Among 13 crystals that contain arsenic, one with a band gap of 1.552 eV within 0.090 eV is searched for. Each candidate is calculated in turn with PBE0@PBE using GPAW 26.7.0. Structures relaxed beforehand with PBEsol were used.

For each candidate, the known mean atomic mass is given in the following table.

```
candidate   structure  mean atomic mass (u)
BaGa2As2       P2_1/c                 85.32
Al5As3P2           Cm                 42.16
Ga5InAs6           Cm                 76.08
Al4GaInAs6       P3m1                 61.83
CaGa2As2       P2_1/c                 65.87
Ga4As3P         I-42m                 66.83
GaAl3As4        P-4m2                 56.29
Al6Sb5As         P31m                 70.47
Ga5SbAs2P2         Cm                 68.22
AlInAsP          P3m1                 61.92
AlGa2AsP2          Cm                 50.55
TaAsO4         Pmn2_1                 53.31
NaAsF6          Fm-3m                 26.49
```

Earlier results for crystals that contain arsenic show that those with a higher mean atomic mass mostly have a smaller band gap. This is used to guide the choice of candidates. Ga4As3P is calculated first, giving 2.334 eV. Too high. A higher mean atomic mass is chosen next, that of Ga5InAs6 (76.08 u), which yields 1.504 eV. This matches 1.552 eV within the tolerance, so the search is concluded with this crystal.